Calculations with PBEsol in VASP 6.6.1 are used to find the biaxial strain in the (001) plane at which the in-plane stress of SrEuTi2O6 (I-42m) equals 4.7 GPa within 0.5 GPa. Only the settings -1.5, -0.75, +0.75 and +1.5 % are available for calculation, and no values in between can be run.

At +0.75 %, the first calculation gives 2.4 GPa.

It is known that more stretching needs more tensile stress. Because the current value is too low, the next run used +1.5 % and obtained 4.7 GPa.

That result is within the tolerance, and the search stops after two runs.